Matching a set band gap within a group of crystals of space group P-62m that contain sulfur

The search looks among 13 crystals of space group P-62m that contain sulfur for one with a band gap of 1.38 eV, within 0.06 eV. Each candidate is calculated in turn with PBE in VASP 6.6.1. Earlier calculations provide the volume per atom of all candidates. They are collected in the table below.

\begin{tabular}{lr}
\hline
candidate & volume per atom (Å³) \\
\hline
Na2OsS4 & 20.61 \\
Hf3P2S3 & 19.43 \\
Hf3Sb2S3 & 23.11 \\
Cs5AgS3 & 42.95 \\
Ti3P2S3 & 16.92 \\
Lu3CuTe2S3 & 36.48 \\
KS & 31.49 \\
Ba2H3S6N & 22.17 \\
K5LiS3 & 32.46 \\
K5NaS3 & 33.75 \\
Hf3As2S3 & 20.58 \\
Sc3CuSe2S3 & 29.72 \\
CaMgCuS3 & 21.04 \\
\hline
\end{tabular}

Among crystals of space group P-62m that contain sulfur, a larger volume per atom mostly goes with a larger band gap, according to earlier results. The search made use of this.

The first candidate is Hf3Sb2S3. Its band gap is 0.00 eV.

This lies below the target. A larger volume per atom is needed. Lu3CuTe2S3 has 36.48 Å³ and gives 1.54 eV.

A straight line through the two latest results points to a volume per atom near 35.09 Å³. K5NaS3 has a volume per atom of 33.75 Å³, the closest among those left. The result is 1.42 eV.

This crystal is therefore the one sought.